We ask which of 11 crystals that contain gallium has a shear modulus of 118.3 GPa, within 3.0 GPa. We compute the shear modulus for one candidate at a time with PET-OMAD-S in UPET. Previous calculations provide the formation energy for all candidates. The table below collects them.

| candidate | structure | formation energy (eV/atom) |
|---|---|---|
| Ga2InSb3 | P3m1 | −0.09 |
| GaInN2 | R3m | −0.24 |
| GaInAsN | I2_12_12_1 | −0.13 |
| GaIn3Sb4 | R3m | −0.07 |
| Sc4GaN5 | R-3m | −1.71 |
| La6MgGa | P4/mmm | −0.25 |
| GaAuTe2 | R-3m | −0.12 |
| AlGa4N5 | R3m | −0.78 |
| LiGa2Ru | Heusler | −0.34 |
| ScAlGaBP4 | Pm | −0.41 |
| Ga4Cu2P2SeS3 | C2 | −0.51 |

Among crystals that contain gallium, those with a higher formation energy mostly have a lower shear modulus, according to earlier results. The search uses this trend.

Our first candidate, Ga2InSb3, yields 22.9 GPa.

The result is too low. We therefore pick a crystal with a lower formation energy: Sc4GaN5, at −1.71 eV/atom. It gives 120.3 GPa.

Sc4GaN5 meets the target with 120.3 GPa. The search took two runs.